## Crystals of space group C2/m screened by formation energy

Here the question is which of 11 crystals of space group C2/m reaches a formation energy of −1.130 eV/atom, give or take 0.060 eV/atom. The formation energy is computed for one candidate at a time, with r2SCAN in the unnamed plane-wave code. The table below gives the mean nearest-neighbour distance for each candidate, taken from earlier calculations.

```
candidate	mean nearest-neighbour distance (Å)
SiGeSn	2.4720
Sr4VAlO8	2.0738
Pb7Se2S5	2.9984
Zn2Sn5O7	2.0901
GaInAs2	2.7119
Ge3Se2S	2.7402
Co3PtSi8	2.3001
Ta2Br	2.6806
Mg2ZnHg3O6	2.0134
Co2CuBiO4	1.9750
Bi4AsIO4	2.4228
```

The choice is guided by earlier results for crystals of space group C2/m, in which a larger mean nearest-neighbour distance mostly goes with a higher formation energy.

1. Starting with Mg2ZnHg3O6, we obtain −1.446 eV/atom.
2. Because the last result is too low, the next choice is Zn2Sn5O7, a crystal with a larger mean nearest-neighbour distance (2.0901 Å). It gives −1.129 eV/atom.

This matches the target of −1.130 eV/atom within the tolerance, so this crystal is the one we were looking for, found after two runs.